The film height of BiSbTe3 (single layer) depends on the biaxial strain in its plane. We look for the biaxial strain in its plane that gives 7.35 Å, within 0.01 Å. For this we run PBEsol calculations in VASP 6.6.1. The runs are limited to 0, +0.75, +1.5 and +3 %.

At 0 %, the first run gives 7.47 Å. The first run was made at an extreme setting. Its result was too high. That leaves only the settings on one side. The next choice is +0.75 %, which gives 7.41 Å. A straight line through the last two runs reaches the target at about +1.50 %. The nearest available setting is +1.5 %. It gives 7.35 Å. The tolerance is met. The search took three runs in total.